# Selection of crystals of two elements by mean nearest-neighbour distance

WC calculations in ABINIT are used to find, among 14 crystals of two elements, one with a mean nearest-neighbour distance of 2.505 Å. A result within 0.060 Å counts as a match. Candidates are calculated one by one.

For all candidates, the mean atomic mass is known in advance. It is listed here.

| candidate | structure | mean atomic mass (u) |
|---|---|---|
| SnTe | rock salt | 123.2 |
| PbS | rock salt | 119.6 |
| AgPt | CsCl type | 151.5 |
| YB2 | P6/mmm | 36.8 |
| SiO2 | P3_121 | 20.0 |
| TaP | WC type | 106.0 |
| SiSn3 | P-4m2 | 96.1 |
| K2Te | antifluorite | 68.6 |
| NbAl | Cmmm | 59.9 |
| CdO | rock salt | 64.2 |
| Pt2Si | I4/mmm | 139.4 |
| NbP | zinc blende | 61.9 |
| Nb3Pt | Pm-3n | 118.4 |
| B6P | R-3m | 13.7 |

Among crystals of two elements, those with a higher mean atomic mass mostly have a larger mean nearest-neighbour distance. The search uses this as a guide. The first run is for Nb3Pt. Its mean nearest-neighbour distance is 2.647 Å. Above the target. The search turns to TaP, whose mean atomic mass is 106.0 u, a lower value. Its result is 2.523 Å. This crystal is the match. The search took two runs.